We want to find the strain along [001] under uniaxial stress at which BeBr2 (Ibam) has a band gap of 5.216 eV, within 0.006 eV. The runs are done with PBEsol+D3(BJ) in GPAW 26.7.0. Each crystal structure was first relaxed with PBE+D3(BJ), and the calculations started from these geometries. Keep in mind that calculations are available only at -3, -1.5, 0, +1.5 and +3 %, so the answer has to be one of these settings.

At 0 %, the first calculation yields 5.168 eV. This is too low, and one run does not tell us which way to go. A second run at −3 % gives 5.217 eV. That is within the tolerance, which ends the search after two runs. Interpolated between the runs we made, the setting for exactly 5.216 eV is about −2.94 %.